# Finding a chosen substitution energy among point defects in crystals that contain oxygen

Which of 10 point defects in crystals that contain oxygen has a substitution energy of −1.80 eV, within 0.40 eV? The substitution energy is calculated for one candidate at a time. The calculations use r2SCAN in the unnamed plane-wave code.

Earlier calculations give the change in volume per atom of each candidate. The table lists them.

```
candidate  crystal structure                      defect  change in volume (%)
ZnO                 wurtzite  Te-doped, cell of 36 atoms                  3.46
Ta2O5                   C2/c  Na-doped, cell of 28 atoms                  3.93
MnSnO3                   R-3  Cr-doped, cell of 40 atoms                 −2.37
MgRh2O4               spinel  Cu-doped, cell of 56 atoms                 −0.12
HfTi3O8                   Cm   N-doped, cell of 36 atoms                  0.68
ZnAl2O4               spinel  As-doped, cell of 56 atoms                  1.80
CaRuO3                P6_322   Y-doped, cell of 30 atoms                 −0.68
Ba2SnO4               I4/mmm  Si-doped, cell of 35 atoms                 −3.25
GeSn3O8                 C2/m  In-doped, cell of 48 atoms                  0.79
Si3SnO8                 Immm  Ga-doped, cell of 48 atoms                  1.78
```

For point defects in crystals that contain oxygen, earlier results link two properties. When the change in volume per atom is larger, the substitution energy is mostly higher. The search follows this trend.

The first calculation is for Ga-doped Si3SnO8. It gives a substitution energy of 4.00 eV.

This lies above the target. A smaller change in volume per atom should help. Y-doped CaRuO3 is taken next, with a change in volume per atom of −0.68 %. The result is −2.06 eV.

The search ends here. This crystal is the one sought.